### Screening of films with (110) faces for a target electron affinity

Among 9 films with (110) faces, which one reaches an electron affinity of 1.37 eV within 0.10 eV? HSEsol calculations in VASP test one candidate at a time. Before these calculations, the structures had been relaxed with PBEsol.

The table gives the band gap of the candidates, known from earlier calculations.

| candidate | crystal structure | film | band gap (eV) |
|---|---|---|---|
| In3As2P(110) | C222_1 | 5.7 Å | 1.68 |
| InAs(110) | zinc blende | 12.9 Å | 1.19 |
| InP(110) | zinc blende | 6.2 Å | 1.10 |
| CsKSe(110) | half-Heusler | 14.2 Å | 2.43 |
| MgSiAs2(110) | I-42d | 8.4 Å | 1.49 |
| InCuSe2(110) | I-42d | 8.2 Å | 1.53 |
| SiGe(110) | zinc blende | 3.9 Å, H-capped | 2.85 |
| ZnSnSb2(110) | I-42d | 8.9 Å | 0.50 |
| CaCl2(110) | fluorite | 11.7 Å | 5.74 |

Earlier results for films with (110) faces show that those with a larger band gap mostly have a smaller electron affinity. This guides the choice among the candidates.

The calculation for MgSiAs2(110) comes first and yields 4.18 eV. The value is too high. With a larger band gap of 2.85 eV, SiGe(110) is next and gives 2.62 eV. The result is too high. A crystal with a larger band gap follows, CaCl2(110) at 5.74 eV, and gives 1.36 eV. Its result meets the target of 1.37 eV within the tolerance, and the search among the crystals ends.